Dependence of the band gap of LaClO (P4/nmm) on the biaxial strain in the (001) plane

The question here is which biaxial strain in the (001) plane gives LaClO (P4/nmm) a band gap of 4.156 eV, within 0.020 eV. It is answered by a series of AM05 calculations in SIESTA 5.4.2. Calculations are available only at the settings -3, -1.5, 0, +1.5 and +3 %.

The initial run is made at +1.5 % and gives 4.270 eV.

This is too high. A single run does not show which way the setting should move, so a second run is made at 0 %. It gives 4.162 eV.

This meets the target of 4.156 eV within the tolerance, and the search concludes after two runs.